Using UPET 0.3.1 with PET-OMat-S, a series of runs for MnFeNi4Pd2 (P4/mmm) was made to locate the biaxial strain in the (001) plane that gives a volume per atom of 12.40 Å³ to within 0.01 Å³. Runs are restricted to -0.5, 0, +0.5 and +1 %.

Starting at +1 %, the calculation yields 12.54 Å³. It is known that stretching a crystal usually gives it more volume. With the current value too high, +0.5 % is chosen next and yields 12.50 Å³.

The linear estimate based on the last two runs is about -0.75 %. Running at the nearest available setting, -0.5 %, yields 12.40 Å³. Since this is within the tolerance, no further runs are needed, and the search is complete after three runs.